The aim is to find, among 13 crystals that contain oxygen, one with a shear modulus of 130.4 GPa (tolerance 4.0 GPa). Each candidate is calculated in turn with MACE-MPA-0+D3(BJ) in MACE. Earlier calculations give the following volumes per atom for the candidates:

| candidate | volume per atom (Å³) |
|---|---|
| Li2CdSiO4 (C222_1) | 11.83 |
| SiGe2SnO8 (Imm2) | 9.82 |
| BaHfP2O8 (P-3m1) | 15.25 |
| As4S3O3 (C2) | 20.58 |
| SrZrO3 (P4/mbm) | 14.17 |
| YGaO3 (R32) | 12.25 |
| Si2GeSnO8 (Immm) | 9.41 |
| BaTi2SnO6 (P4/mmm) | 12.50 |
| Y2MgZrO6 (P2_1/c) | 12.33 |
| NaBiO3 (R3c) | 13.42 |
| InCuO2 (R-3m) | 14.04 |
| SiGe2SnO8 (Cmm2) | 9.79 |
| KNbWO6 (Imma) | 15.79 |

The choice is guided by earlier results for crystals that contain oxygen, where a larger volume per atom mostly came with a lower shear modulus. First candidate: As4S3O3, with a shear modulus of 9.5 GPa. Since the value is too low, a smaller volume per atom is needed. YGaO3, with 12.25 Å³, gives 62.4 GPa. The result is too low. Si2GeSnO8, whose volume per atom is 9.41 Å³ and so smaller, gives 142.0 GPa. A straight line through the last two results puts the target at a volume per atom of about 9.82 Å³. The closest remaining candidate is SiGe2SnO8 (Imm2) (9.82 Å³), which gives 125.5 GPa. Below target, so the next candidate has a smaller volume per atom: SiGe2SnO8 (Cmm2) at 9.79 Å³. It gives 133.0 GPa. That is close enough to 130.4 GPa to be within the tolerance, so this crystal is the one sought.